**Biaxial strain in the (001) plane as a control on the mean nearest-neighbour distance of InP (zinc blende)**

Using GFN1-xTB in tblite, we look for the biaxial strain in the (001) plane that brings the mean nearest-neighbour distance of InP (zinc blende) to 2.593 Å, allowing a tolerance of 0.001 Å. It should be kept in mind that the calculations were restricted to -0.75, 0, +0.75 and +1.5 %.

A first calculation at 0 % gives a value of 2.587 Å. The current value is too low, and the physics offers a clear guide here: stretching a crystal usually moves its atoms apart. Following this, the search turns to +1.5 %, where the value is 2.597 Å. From a linear estimate based on the last two runs, the target should lie near +0.90 %. A run at the nearest available setting, +0.75 %, gives 2.592 Å. With the result now inside the tolerance, the search ends. It required three runs in all.